Crystals that contain tantalum: screening for a target maximum zone-centre phonon frequency without LO shift

Which of 11 crystals that contain tantalum has a maximum zone-centre phonon frequency without LO shift of 405.98 cm⁻¹, within 20.00 cm⁻¹? We calculate the maximum zone-centre phonon frequency without LO shift one candidate at a time with MACE-MPA-0 in MACE. For each candidate, the mean nearest-neighbour distance is already known from earlier calculations:

| candidate | mean nearest-neighbour distance (Å) |
|---|---|
| Ta2NbSi6 (C222) | 2.59 |
| TaNb3N4 (C2/m) | 2.17 |
| TaNbGa2Fe4 (R-3m) | 2.58 |
| TiTaNi4 (F-43m) | 2.52 |
| TaRu2W (Pmmm) | 2.75 |
| TaNbC (P-3m1) | 2.20 |
| TaAlAgRu (F-43m) | 2.74 |
| Ba2ScTaO6 (Pmm2) | 2.18 |
| Ta3NbC5 (Cm) | 2.18 |
| YTaO4 (Cmmm) | 2.04 |
| Ta2ZnO6 (P4_2/mnm) | 2.01 |

The search relies on earlier results for crystals that contain tantalum, in which a larger mean nearest-neighbour distance mostly comes with a lower maximum zone-centre phonon frequency without LO shift. The search begins with TaNb3N4. Its maximum zone-centre phonon frequency without LO shift is 567.54 cm⁻¹. We are above the target and move to a larger mean nearest-neighbour distance: TiTaNi4, at 2.52 Å, yields 392.07 cm⁻¹. The result identifies this crystal as the one sought, which completes the search.